Which shear strain between [001] and [010] gives TaMo3As4 (Cmc2_1) a mean nearest-neighbour distance of 2.543 Å? The tolerance is 0.001 Å. Runs with PBE in GPAW settle this. Only the settings 0, +2.25, +4.5 and +6.75 % are available for runs.

A first calculation at 0 % yields 2.552 Å.

The opening run used the extreme setting at one end. Its value lay above the target. The remaining candidates all lie on one side of it. Of these, +4.5 % comes next. It yields 2.543 Å.

This value counts as a match for the target of 2.543 Å. The search ends here.